At what biaxial strain in the (0001) plane does the density of Ba4HfO6 (R-3c) reach 6.64 g/cm³, within 0.01 g/cm³? Calculations with PET-OMat-S+D3(BJ) in UPET answer this. Only -0.5, 0, +0.5 and +1 % are open to calculation.

A first calculation at 0 % gives 6.74 g/cm³. So far the result is too high. We know that stretching a crystal usually lowers its density. That points to +1 %, which gives 6.64 g/cm³. Close enough to the target of 6.64 g/cm³. The search ends after two runs.